### Tuning the volume per atom of BiOF (R-3m) by biaxial strain in the (0001) plane

The aim is to find the biaxial strain in the (0001) plane at which the volume per atom of BiOF (R-3m) reaches 15.425 Å³, within 0.020 Å³. Calculations with PBEsol in SIESTA are used to answer this. Runs can be carried out at -3.6, -2.4, -1.2 and 0 %, and at no other settings.

Starting at −2.4 %, the calculation returns 15.108 Å³. Given that stretching a crystal usually gives it more volume, and that the present value is too low, the setting −1.2 % follows. Its result is 15.252 Å³. Drawing a straight line through the two most recent results puts the target near +0.2 %. The closest setting that can be used, 0 %, yields 15.432 Å³. This lies within the tolerance, and the search ends.